The aim is to find the biaxial strain in the (001) plane that brings the mean nearest-neighbour distance of CdS (zinc blende) to 2.559 Å, with a tolerance of 0.001 Å. Runs were done with PBE in CP2K 2026.2. The available settings are limited to -3.6, -2.4, -1.2 and 0 %.

The first run, at 0 %, gives 2.571 Å. The value so far is too high. Since stretching a crystal usually moves its atoms apart, the next run uses -1.2 %, which gives 2.565 Å. From a straight line through the two most recent results, the target should be met near -2.4 %. The run was made at -2.4 %, the nearest possible setting, giving 2.559 Å. The target of 2.559 Å is thus met within tolerance, and the search stops here.